Choosing among crystals that contain tin by their minimum direct gaps

Which of 11 crystals that contain tin has a minimum direct gap of 3.567 eV, within 0.100 eV? The minimum direct gap is calculated with HSE06@PBE in GPAW 26.7.0, one candidate at a time. The geometry of each crystal was taken from a previous relaxation with r2SCAN.

We already know the mean atomic mass of each candidate. The values are these:

| candidate | mean atomic mass (u) |
|---|---|
| SnO2 (C222_1) | 50 |
| Hf3SnO8 (Pm-3m) | 65 |
| Rb2SnPbF6 (P4/mmm) | 61 |
| Tl2SnBiAsS6 (P3) | 91 |
| Si4GeSn (P3m1) | 51 |
| Hf3SnO8 (P2/m) | 65 |
| ZnAl2SnN4 (Pm) | 37 |
| CsSnBr3 (cubic perovskite) | 98 |
| SiGeSnSe6 (Cc) | 77 |
| SiGe2SnO8 (Imm2) | 35 |
| SnS2O6 (Pa-3) | 31 |

The choice is guided by earlier results for crystals that contain tin, in which a higher mean atomic mass mostly comes with a smaller minimum direct gap.

Our first choice is SnS2O6, and its minimum direct gap is 3.882 eV. This is too high, so the next candidate should have a higher mean atomic mass: ZnAl2SnN4, with 37 u. It gives 2.206 eV. The linear estimate from the last two results is a mean atomic mass of about 32 u. Of the crystals left, SiGe2SnO8, at 35 u, is nearest, and it gives 3.732 eV. We can now state the result of the search. Based on what has been computed and on the rule that directed the choices, the mean atomic mass we are looking for lies between 35 u and 37 u. No untried candidate falls within these limits. The closest result remains that of SiGe2SnO8, at 3.732 eV.